In this exercise we ask at which biaxial strain in the (111) plane the volume per atom of BN (zinc blende) reaches 5.738 Å³, within 0.020 Å³. We answer it with PBEsol calculations in GPAW 26.7.0. Only the settings -2, -1, 0, +1 and +2 % are open to us, so we work with these.

At 0 %, the first calculation gives 5.854 Å³. With the result too high, we use a piece of physics: stretching a crystal usually gives it more volume. That puts the next setting at −1 %, and the calculation gives 5.747 Å³. The result falls within the tolerance, so the search is finished after two runs.